To find a formation energy of -0.2529 eV/atom within 0.0300 eV/atom among 11 crystals of space group R3m, candidates are calculated one at a time with PBE+D3(BJ) in Quantum ESPRESSO 7.5.

From earlier calculations, the candidates have the following volumes per atom.

```
candidate   volume per atom (Å³)
Al4TeSeS2                 24.249
InTe                      34.990
InBi3Se3S3                25.966
AlGaO3                    10.395
LiNO3                     11.306
InS                       26.078
GaSe                      24.339
In4TeSe2S                 29.784
InSe                      29.188
In2PBr                    32.024
GaAgSeS                   21.754
```

Previous results for crystals of space group R3m link a larger volume per atom mostly to a higher formation energy, and the choice is based on this.

The first candidate, GaSe, gives -0.5585 eV/atom.

The value falls short of the target, so In4TeSe2S, with a larger volume per atom of 29.784 Å³, comes next and gives -0.4345 eV/atom.

Too low. The next candidate has a larger volume per atom: In2PBr, at 32.024 Å³, gives -0.2370 eV/atom.

This result is within tolerance of the target, so this is the crystal sought.